The question is which of 12 crystals of space group Immm has a maximum zone-centre phonon frequency without LO shift of 268.1 cm⁻¹, within 20.0 cm⁻¹. The maximum zone-centre phonon frequency without LO shift is calculated with PET-OMat-S in UPET, one candidate at a time.

The table below gives the known mean atomic mass of every candidate.

| candidate | mean atomic mass (u) |
|---|---|
| HgPb2Se3 | 142 |
| Ti2VCN2 | 31 |
| Li2NiO2 | 21 |
| TiW3Si8 | 69 |
| Cr3CN2 | 33 |
| CoNi2Ge6 | 68 |
| Ni2Cu3 | 62 |
| Co3Ir2 | 112 |
| Ag3BrCl2 | 79 |
| TaFe2B4 | 48 |
| Fe2CoPt | 91 |
| PtGe2Te3 | 121 |

For crystals of space group Immm, earlier calculations indicate that the maximum zone-centre phonon frequency without LO shift is mostly lower where the mean atomic mass is higher. The search made use of this.

Starting with HgPb2Se3, the calculation gives a maximum zone-centre phonon frequency without LO shift of 132.5 cm⁻¹. Too low a value calls for a lower mean atomic mass, so PtGe2Te3, with 121 u, follows and gives 134.6 cm⁻¹. Since the value falls short of the target, the next candidate is Fe2CoPt, whose mean atomic mass is lower at 91 u. Its result is 257.4 cm⁻¹. This crystal is therefore the one that was sought, and the search ended there.